Using optB88-vdW in SIESTA 5.4.2, we search for the share of Se replaced by S that gives VCu3Se4 (P-43m) a mean nearest-neighbour distance of 2.3044 Å, within 0.0060 Å. The choice is limited to 0, 25, 50, 75 and 100 %, because runs were possible only at these settings.

Starting at 0 % gives a value of 2.4064 Å. With the first run at the limit of the range and its value too high, only the settings on the far side were left to try. 25 % came next and gave 2.3178 Å. The last step was in the right direction but too short. Continuing to 50 % gives 2.3018 Å. The result lies close enough to 2.3044 Å to count as a match, and the search stopped here.